Target: a density of 21.384 g/cm³ for Re (hcp), within 0.070 g/cm³. I vary the biaxial strain in the (0001) plane and calculate with EAM, using LAMMPS. I have no settings other than -2.4, -1.2, 0, +1.2 and +2.4 % to work with.

First run, at 0 %: 21.022 g/cm³.

So far the result is too low. I know that stretching a crystal usually lowers its density. That points to -2.4 %, and there I got 21.721 g/cm³.

From a straight line through the last two runs: about -1.2 %. Next run at -1.2 %, the closest I can use. Result: 21.362 g/cm³.

That is within the tolerance, so I stop here.